The question to be answered is at which share of Ti replaced by Hf the lattice parameter c of TiW (Cmmm) reaches 4.4077 Å, within 0.0050 Å. It is answered by calculations with CHGNet 0.3.0 in the chgnet package. The settings at which a calculation may be performed are restricted to 0, 6.25, 12.5 and 25 %.

The search is begun at 25 %, where 4.4824 Å is found. At the first setting, which lies at one end of those available, the value is too high. It follows that the next candidate is 6.25 %. This run gives 4.4052 Å. This value is accepted, as it lies within the tolerance of the target. From interpolation between the runs, the setting for exactly 4.4077 Å is estimated to be about 6.86 %.